**The pressure at which HfNb4N5 (I4/mmm) reaches the wanted density**

In this part we want to find the pressure at which the density of HfNb4N5 (I4/mmm) reaches 9.700 g/cm³, within 0.020 g/cm³. To answer this we ran calculations with PBE in Quantum ESPRESSO. Our choice was restricted to the settings we could actually run, which were 0, 3, 6 and 12 GPa.

The run at 0 GPa comes out at 9.328 g/cm³. So far the value is too low. We know that pressure raises the density, so the next step was 3 GPa, which gave 9.424 g/cm³. The linear estimate from the last two runs is about 11.6 GPa. We used 12 GPa, the nearest available setting, which gives 9.693 g/cm³. This is close enough to 9.700 g/cm³, and we are done after three runs.